The question is which strain along [100] under uniaxial stress brings the volume per atom of AlMo (Cmmm) to 15.358 Å³, within 0.005 Å³. Calculations with PET-OMat-S in UPET answer it. The set of possible settings is limited to 0, +1.5, +3 and +4.5 %.

Run one is at 0 %. It gives 15.313 Å³. The value so far is too low. It is known that stretching a crystal usually gives it more volume. This points to +3 %. The run there gave 15.386 Å³. The linear estimate from the last two runs is about +1.8 %. The closest setting on offer is +1.5 %. The result is 15.355 Å³. This meets the target of 15.358 Å³ within the tolerance. The search stops after three runs.

The runs are collected below. They are listed in the order they were carried out.

```
strain (%)  volume per atom (Å³)
0                         15.313
3                         15.386
1.5                       15.355
```